From 10 crystals that contain titanium, a crystal with a formation energy of −3.2262 eV/atom, within 0.0900 eV/atom, was sought. Each candidate was calculated individually with PBE in CP2K. For each candidate, the mean nearest-neighbour distance was already available from earlier calculations and is listed here.

| candidate | mean nearest-neighbour distance (Å) |
|---|---|
| ZrTiSe4 (P2_1/m) | 2.64 |
| TiGaO3 (R3c) | 1.97 |
| HfTiSi2Ge2 (P2) | 2.62 |
| Hf5Ti5Nb2 (Pm) | 2.87 |
| ZrTiO4 (P2_1) | 1.99 |
| Ti2TaVMo2 (Imm2) | 2.72 |
| TiTa2VSi4 (P2/m) | 2.50 |
| TiTa3C4 (Cmmm) | 2.21 |
| Ti3Nb3SnSb (R3) | 2.71 |
| TiAlCoMo (Pmmm) | 2.60 |

Candidates were selected using the trend found earlier for crystals that contain titanium: a larger mean nearest-neighbour distance mostly came with a higher formation energy. The search began with TiAlCoMo, which gave −0.2477 eV/atom. Since the value exceeded the target, the next candidate had a smaller mean nearest-neighbour distance. This was ZrTiO4 (1.99 Å), which gave −3.1797 eV/atom. This value agreed with the target of −3.2262 eV/atom within the tolerance, and the crystal was taken as the one sought.